### Which of the crystals that contain cobalt has the wanted density

Which of 11 crystals that contain cobalt has a density of 10.72 g/cm³, within 0.40 g/cm³? The density is calculated for one candidate at a time. The calculations use LDA in VASP. The mean atomic mass is already available for all candidates. The table gives it.

```
candidate            mean atomic mass (u)
Fe3Co4Ni4Pt (Pmm2)                   69.4
Co2NiGe6 (P-3m1)                     68.0
TiCo2 (cubic Laves)                  55.2
MgCo2S4 (spinel)                     38.6
CoNi3Ge8 (P4/mmm)                    68.0
Co3IrSi8 (Cmmm)                      49.5
TaAlCoIr (P4mm)                     114.8
LiCdCo4Au2 (Pmmm)                    93.6
Fe5Co6Pt (Pmmm)                      69.0
MnCoNi3Pt3 (P-4m2)                  109.4
CoNi3Si8 (P4/mmm)                    38.3
```

Among crystals that contain cobalt, a higher mean atomic mass mostly goes with a higher density. Earlier results show this. We use it to pick the next candidate. TaAlCoIr is calculated first. The result is 14.34 g/cm³. Too high. The next candidate needs a lower mean atomic mass. That is LiCdCo4Au2, at 93.6 u. Its result is 11.81 g/cm³. This lies above the target. A lower mean atomic mass should help. Fe3Co4Ni4Pt is taken next, with a mean atomic mass of 69.4 u. The result is 10.79 g/cm³. The value lies within the tolerance. The crystal we wanted has been found.